The task: find one of 11 crystals of three elements whose minimum direct gap is 4.6 eV, within 0.2 eV. We calculate candidates one by one with LDA in GPAW.

Here is the formation energy of each candidate, as known from earlier calculations.

<table>
<tr><th>candidate</th><th>structure</th><th>formation energy (eV/atom)</th></tr>
<tr><td>RbLaSe2</td><td>R-3m</td><td>−1.8038</td></tr>
<tr><td>AlBiO3</td><td>R-3c</td><td>−2.4172</td></tr>
<tr><td>MgCd2Se3</td><td>P3m1</td><td>−0.7732</td></tr>
<tr><td>MgBeO2</td><td>P3m1</td><td>−2.7991</td></tr>
<tr><td>KNbO3</td><td>Amm2</td><td>−2.9397</td></tr>
<tr><td>BiTeF</td><td>P6_3mc</td><td>−1.1699</td></tr>
<tr><td>Al3GaO6</td><td>R3</td><td>−3.0914</td></tr>
<tr><td>SiSeS</td><td>P3m1</td><td>−0.5279</td></tr>
<tr><td>Al2BiSb</td><td>P-4m2</td><td>−0.0465</td></tr>
<tr><td>MgZnO2</td><td>Cmmm</td><td>−2.2832</td></tr>
<tr><td>LuVO4</td><td>I4_1/amd</td><td>−3.3121</td></tr>
</table>

We draw on earlier results for crystals of three elements. In these, a higher formation energy mostly means a smaller minimum direct gap. That steers the choice.

1. The search begins with SiSeS, at a minimum direct gap of 1.4 eV.
2. Below the target. Next comes Al3GaO6, with a lower formation energy of −3.0914 eV/atom. It gives 5.0 eV.
3. The linear estimate gives a formation energy of about −2.8066 eV/atom. Of the crystals left, MgBeO2 lies nearest, at −2.7991 eV/atom. We get 4.7 eV.

This crystal fits the target of 4.6 eV. We end the search here.